## Finding the biaxial strain in the (0001) plane that gives Ga3InSe3S (P3m1) the density I want

Which biaxial strain in the (0001) plane brings the density of Ga3InSe3S (P3m1) to 4.859 g/cm³, within 0.007 g/cm³, can be answered with PBE+D3(BJ) calculations in GPAW 26.7.0, and that is what was done here. Only 0, +0.75, +1.5 and +2.25 % are available as settings for the runs.

Starting at 0 %, the calculation yields 4.956 g/cm³.

At this point the result is too high. We know that stretching a crystal usually lowers its density, so the search moves to +1.5 %, and that run gives 4.860 g/cm³.

That falls within the tolerance, so no further runs are needed.